The target is a formation energy of −0.55 eV/atom, within 0.04 eV/atom. There are 15 crystals of space group R3m to choose from. Candidates are calculated one by one, using PBE in VASP 6.6.1. The table lists the mean atomic mass of each candidate. These values are already known.

\begin{tabular}{lr}
\hline
candidate & mean atomic mass (u) \\
\hline
Cd2AgAuSb2 & 128.86 \\
Mg3Cu4O7 & 31.36 \\
Mn2CoAgSb2 & 86.70 \\
MgSiN2 & 20.10 \\
Y2Al2BN5 & 31.26 \\
GeSnC8 & 28.74 \\
Al4InP5 & 37.76 \\
InB4N5 & 22.81 \\
SnPbBiP & 141.47 \\
Ti4CrFe2Co & 51.76 \\
Ga3In2As4P & 76.95 \\
MgZn6Se7 & 69.24 \\
GeSnS2 & 63.86 \\
Al4InSb4As & 78.47 \\
MgZn3CdTe5 & 97.09 \\
\hline
\end{tabular}

The choice is guided by earlier results. In crystals of space group R3m, the mean atomic mass and the formation energy mostly rise together. A higher mean atomic mass points to a higher formation energy.

1. Start with Mn2CoAgSb2. The calculation gives 0.06 eV/atom.
2. That is too high. So the next crystal should have a lower mean atomic mass. The choice is Ti4CrFe2Co, with a mean atomic mass of 51.76 u. It gives −0.32 eV/atom.
3. A linear estimate points to a mean atomic mass of roughly 30.61 u. Of the remaining crystals, Y2Al2BN5 is closest, with 31.26 u. The calculation gives −0.82 eV/atom.
4. A linear estimate from the last two results gives a mean atomic mass of about 42.33 u. Al4InP5 is nearest among those left. Its mean atomic mass is 37.76 u, and it gives −0.53 eV/atom.

The value lies within the tolerance. The crystal we wanted has been found.